At what strain along [111] under uniaxial stress does the density of LaAlO3 (cubic perovskite) come to 6.49 g/cm³, within 0.01 g/cm³? To answer this, we carried out PBEsol calculations with GPAW. The setting can take only the values -3, -1.5, 0, +1.5 and +3 %, and no other values were available for the calculations.

At +1.5 %, the first calculation yields 6.51 g/cm³. At this point the value is too high. It is known that stretching a crystal usually lowers its density. Following this, we chose +3 %, which gives 6.45 g/cm³. No available setting meets the tolerance. The results for +1.5 % and +3 %, which are neighbours, bracket the target of 6.49 g/cm³, and of the two, +1.5 % comes closest with 6.51 g/cm³. Linear interpolation puts the target at about +2.0 %.